# Finding the strain along [110] under uniaxial stress at which CaY (CsCl type) has the wanted volume per atom

The question for CaY (CsCl type) is at which strain along [110] under uniaxial stress its volume per atom reaches 33.979 Å³, within 0.020 Å³. We answer it with vdW-DF-cx calculations in VASP. Only the settings -3, -2, -1 and 0 % are available for runs.

A first run at -3 % yields 33.836 Å³.

Our current value was too low. Physics helps here: stretching a crystal usually gives it more volume. That fixes the side of the next setting, -1 %, and the run there gave 34.021 Å³.

We now know the target falls between -3 % and -1 %. The run at -2 %, inside that range, gives 33.917 Å³.

The target of 33.979 Å³ lies between the results for -2 % and -1 %, which are neighbouring settings, but neither result falls within the tolerance. The closest is -1 %, at 34.021 Å³. A straight line between the two results reaches the target at about -1.4 %.